# A target ionisation energy among single layers

Which of 10 single layers reaches an ionisation energy of 4.943 eV, within 0.080 eV? We answer this with r2SCAN in VASP 6.6.1, calculating one candidate at a time.

The table below shows the band gap of each candidate, as found in earlier calculations.

| candidate | band gap (eV) |
|---|---|
| Zn3CdBr8 | 4.07 |
| BiSBr | 1.91 |
| PbPTe3 | 1.35 |
| Mo2TeSe2S | 1.46 |
| Hf4Te7S | 0.21 |
| ZrSn2Se5S | 0.73 |
| GaIn5Te3Se3 | 1.81 |
| Al2In2SeS3 | 2.57 |
| Al3GaTe4 | 1.64 |
| HgI2 | 2.21 |

Earlier results for single layers show that those with a larger band gap mostly have a higher ionisation energy. This guides the choice among the candidates.

We start with Al3GaTe4, whose ionisation energy comes out as 5.073 eV. Too high, so we choose Mo2TeSe2S, whose band gap is smaller at 1.46 eV. Its result is 5.408 eV. The rule of thumb fails for Mo2TeSe2S, whose result moves away from the target. Other factors besides the band gap matter. To bring the value down, the next candidate is PbPTe3, with a smaller band gap of 1.35 eV. It gives 5.394 eV. That is too high, so the next candidate has a smaller band gap: ZrSn2Se5S, at 0.73 eV. It gives 6.330 eV. With ZrSn2Se5S, the value moves away from the target, which shows that the band gap is not the only factor at work. To bring the value down, the next candidate is Hf4Te7S, with a smaller band gap of 0.21 eV. It gives 4.922 eV. This crystal reaches the target of 4.943 eV within the tolerance, and the search stops.